## Finding a crystal with a target minimum direct gap among crystals that contain lead

Here the search runs over crystals, not settings: 9 crystals that contain lead, each calculated in turn with PW91 in FLEUR MaX-R8.1, until one has a minimum direct gap of 2.08 eV within 0.10 eV. All structures had first been relaxed with a separate method, r2SCAN. This table lists the known mean atomic mass of each candidate.

| candidate | structure | mean atomic mass (u) |
|---|---|---|
| HfPbSO2 | P4/mmm | 89.95 |
| PbF2 | Pnma | 81.73 |
| RbPbCl3 | cubic perovskite | 79.80 |
| Hf2Pb3O7 | I4/mmm | 90.88 |
| Pb3SeS2 | I4/mmm | 127.45 |
| PbClF | P4/nmm | 87.22 |
| BaZr2PbO6 | P4/mmm | 62.30 |
| PbS | rock salt | 119.63 |
| HfPbO3 | cubic perovskite | 86.74 |

Earlier results show a rule for crystals that contain lead: if the mean atomic mass is higher, the minimum direct gap is mostly smaller. The choice follows this rule.

1. The calculation for PbClF, the first candidate, gives 3.44 eV.
2. That is too high, so the next crystal should have a higher mean atomic mass: Hf2Pb3O7, with 90.88 u. It gives 2.11 eV.

That matches 2.08 eV closely enough, and we have found our crystal.